### Candidates among films with (10-10) faces with a prescribed surface energy

Calculations with PBEsol in VASP, performed for one candidate at a time, were used to find which of 11 films with (10-10) faces has a surface energy of 0.8 J/m², within 0.1 J/m². As a starting point, the following table gives the mean nearest-neighbour distance of each candidate from earlier calculations.

```
candidate        crystal structure    film  mean nearest-neighbour distance (Å)
ZrVN2(10-10)                  R-3m   5.4 Å                                2.002
MgCdO2(10-10)                 R-3m   5.4 Å                                1.994
Ti4Al2CN(10-10)              P-3m1  10.4 Å                                2.226
Pb3Te2Se(10-10)              P-3m1  11.6 Å                                3.002
Mg5In(10-10)                 P-62m  14.4 Å                                3.107
PtTe2(10-10)             CdI2 type   3.5 Å                                2.618
AlSb(10-10)               wurtzite  15.1 Å                                2.648
Sc2Al(10-10)              P6_3/mmc  16.8 Å                                2.856
PdIr5(10-10)                 P-3m1   4.7 Å                                2.574
MoP(10-10)               NiAs type   5.5 Å                                2.396
MgScPtSi(10-10)             P6_3mc  11.2 Å                                2.557
```

In earlier results for films with (10-10) faces, those with a larger mean nearest-neighbour distance were mostly found to have a lower surface energy, and the candidates were selected accordingly. With PdIr5(10-10) as the first candidate, the surface energy is 3.0 J/m². With the value above the target, we turned to Mg5In(10-10), whose mean nearest-neighbour distance is larger at 3.107 Å, giving 0.8 J/m². Since its value matches the target of 0.8 J/m² within the tolerance, this crystal is the one that was looked for.